**Biaxial strain in the (100) plane as a control parameter for the volume per atom of CoCuAu2 (C2/m)**

The aim here is to find the biaxial strain in the (100) plane at which the volume per atom of CoCuAu2 (C2/m) equals 14.52 Å³ to within 0.03 Å³. The calculations use PBEsol as implemented in VASP. Calculations are available only at -1, 0, +1 and +2 %.

The first run, at -1 %, gives 14.15 Å³. It is known that stretching a crystal usually gives it more volume. Given a result that is too low, the search continued with +1 %, which gave 14.46 Å³. The direction was right, but the step fell short, so the search proceeds to +2 %. The result is 14.61 Å³. Between +1 % and +2 % no further setting is available, and neither of their results lies within the tolerance of the target value. The target, 14.52 Å³, would be reached at about +1.4 % on a straight line between them. The closest result is that of +1 %, 14.46 Å³.